Crystal selection by Young's modulus among crystals of space group R3m

This search determines which of 12 crystals of space group R3m reaches a Young's modulus of 81.9 GPa within 10.0 GPa. The Young's modulus is obtained with PET-OMAD-S+D3(BJ) in UPET, for one candidate per run.

Values of mean nearest-neighbour distance for all candidates are available from earlier calculations and are given in the table.

```
candidate    mean nearest-neighbour distance (Å)
Al4In3As4P3                               2.4572
AlIn4Sb3P2                                2.6179
Al4InP5                                   2.3605
Cd5Te2Se2S                                2.6082
In7Sb2As5                                 2.6399
YInB2N4                                   1.9066
Si4GeC5                                   1.8846
InSb3S6                                   2.6420
As2Te2Se                                  2.7523
In5SbP4                                   2.5430
Si4SnC5                                   1.8943
AlInO3                                    1.9298
```

Selection rule, valid for crystals of space group R3m: a larger mean nearest-neighbour distance mostly indicates a lower Young's modulus, according to earlier results.

Candidate 1: Si4SnC5. Calculated Young's modulus: 349.8 GPa. Above target. Selecting a larger mean nearest-neighbour distance: In7Sb2As5, mean nearest-neighbour distance 2.6399 Å, result 59.7 GPa. Assuming a linear relation between the last two points gives 2.5828 Å. The remaining candidate closest to this in mean nearest-neighbour distance is Cd5Te2Se2S (2.6082 Å). Its value is 37.1 GPa. Cd5Te2Se2S moves the result in the wrong direction. The rule based on mean nearest-neighbour distance does not hold in this case, and the search is continued. Since the value falls short of the target, the search moves to a smaller mean nearest-neighbour distance. Al4In3As4P3, at 2.4572 Å, gives 84.4 GPa. This crystal is the one sought, and the search ends.